# A search over the biaxial strain in the (0001) plane for a given volume per atom of Hf2CN (R-3m)

Using MACE-MPA-0 in MACE, we searched for the biaxial strain in the (0001) plane at which the volume per atom of Hf2CN (R-3m) equalled 12.05 Å³ within 0.02 Å³. Runs could be carried out only at -1, -0.5, 0, +0.5 and +1 %, so the search was restricted to these settings.

The search started with a run at 0 %, which gave 11.96 Å³.
Given a value that was too low, and given that stretching a crystal usually gives it more volume, the search moved to +0.5 %. The calculation returned 12.04 Å³.
With the result inside the tolerance around the target of 12.05 Å³, the search finished after two runs.